We determine the biaxial strain in its plane for which the ionisation energy of Sb2Te2S (single layer) comes to 4.966 eV, within 0.010 eV, by a sequence of calculations with PBE in GPAW. All calculations use structures relaxed beforehand with r2SCAN. At settings other than -2.4, -1.2, 0, +1.2 and +2.4 %, no runs could be done.

A first run is made at 0 %. It gives 5.043 eV. Being too high, the result calls for a change of setting whose direction is not yet known. The run at -2.4 % gives 4.871 eV.

By a linear estimate based on the last two runs, the target lies at about -1.1 %. The next run is therefore at -1.2 %, with the result 4.965 eV. At -1.2 % the value is 4.965 eV, which satisfies the target. In all, three runs were required.

For reference, the complete sequence of runs is given below.

```
strain (%)  ionisation energy (eV)
0                            5.043
-2.4                         4.871
-1.2                         4.965
```